# Looking among crystals that contain selenium for one with a given effective hole mass

The aim is to find, among 11 crystals that contain selenium, a crystal whose effective hole mass is 0.541 mₑ to within 0.030 mₑ. Each candidate is calculated in turn with LDA using GPAW. The crystal structures were relaxed beforehand with rVV10.

The table below lists the minimum direct gap for each candidate, taken from earlier calculations.

| candidate | minimum direct gap (eV) |
|---|---|
| Mo2SeS3 (P3m1) | 1.14 |
| Ge4Te2SeS (Pm) | 0.67 |
| WMo3Se8 (P-6m2) | 1.19 |
| PtSn2Se3S3 (Cm) | 0.83 |
| Sn3Se2S4 (P-3m1) | 0.72 |
| W2SeS3 (P3m1) | 1.27 |
| GeSnSeS (Pm) | 0.79 |
| Ge3SnSe2S2 (Pm) | 1.07 |
| Mo4Te3Se4S (Pm) | 0.76 |
| Sn4TeSeS2 (Pm) | 0.69 |
| Pb4TeSeS2 (Pm) | 0.41 |

Among crystals that contain selenium, earlier results indicate that a larger minimum direct gap usually goes with a larger effective hole mass. That trend is used to guide the search.

First up is Mo4Te3Se4S, with a result of 1.124 mₑ. Being too high, this calls for a candidate with a minimum direct gap that is smaller. Pb4TeSeS2, at 0.41 eV, gives 0.214 mₑ. The value falls short, so the next choice is Sn3Se2S4, whose minimum direct gap of 0.72 eV is larger. Its result is 0.587 mₑ. Drawing a straight line through the two most recent results suggests a minimum direct gap near 0.68 eV, so the next candidate is Sn4TeSeS2, with 0.69 eV, which yields 0.709 mₑ. The result for Sn4TeSeS2 moved away from the target, against the rule of thumb, so the minimum direct gap is evidently not all that matters. The search continues regardless. As the result lies above the target, the search continues with Ge4Te2SeS, where the minimum direct gap is smaller at 0.67 eV, and obtains 0.520 mₑ. This crystal fits the requirement, so no further candidates need to be checked.